The task here is to find the strain along [100] under uniaxial stress at which AlGaPN (Pmm2) has a mean nearest-neighbour distance of 2.084 Å, allowing 0.001 Å either way. The calculations use PBE in Quantum ESPRESSO. For this question, I am limited to -1, -0.5, 0, +0.5 and +1 %.

At +1 % the calculation gives 2.090 Å. My result is too high at this point. Since stretching a crystal usually moves its atoms apart, the next setting should be +0.5 %. It gives 2.087 Å. Fitting a straight line through the two latest runs, I estimate 0.00 %. At 0 %, the closest setting available, the value is 2.084 Å. That is close enough to the target of 2.084 Å, and I stop after three runs.